Task: find which of 12 films with (0001) faces has a surface energy of 2.7 J/m² within 0.1 J/m², calculating the surface energy with rigid-ion Morse in LAMMPS for one candidate at a time. The table lists the mean nearest-neighbour distance of every candidate, as known from earlier calculations.

| candidate | crystal structure | film | mean nearest-neighbour distance (Å) |
|---|---|---|---|
| MgGeO3(0001) | R-3 | 9.2 Å | 1.883 |
| MgTiO3(0001) | R-3 | 18.5 Å | 1.930 |
| TiNiO3(0001) | R-3 | 4.6 Å | 1.779 |
| MgSiO3(0001) | R-3 | 4.6 Å | 1.836 |
| MgSnO3(0001) | R-3 | 18.6 Å | 2.012 |
| Ti3Zn2O8(0001) | R-3m | 4.7 Å | 1.951 |
| Al2O3(0001) | R-3c | 13.1 Å | 1.771 |
| TiZnO3(0001) | R-3 | 18.8 Å | 1.924 |
| Gd2O3(0001) | R-3c | 5.0 Å | 2.151 |
| Li2MnO2(0001) | P-3m1 | 20.9 Å | 2.034 |
| Sc2O3(0001) | R-3c | 4.8 Å | 1.988 |
| ZnSnO3(0001) | R-3 | 14.0 Å | 1.997 |

For films with (0001) faces, earlier results link a larger mean nearest-neighbour distance mostly to a lower surface energy. The next candidate is picked accordingly.

Start with MgGeO3(0001): 1.2 J/m².

The result is too low. Al2O3(0001), with the smaller mean nearest-neighbour distance of 1.771 Å, follows and gives 2.7 J/m².

So this crystal is the one sought.